Calculations with CHGNet 0.3.0 in the chgnet package are used to find the strain along [100] under uniaxial stress at which the mean nearest-neighbour distance of Zn5Te2Se2S (Imm2) equals 2.4954 Å to within 0.0005 Å. Within this work, runs are possible at -2.4, -1.6, -0.8 and 0 % and at no other settings.

With 0 % as the first setting, the result is 2.5031 Å. It is known that stretching a crystal usually moves its atoms apart. With the present value too high, the next run therefore uses -1.6 %, which yields 2.4956 Å. This is within the tolerance, so the search ends here.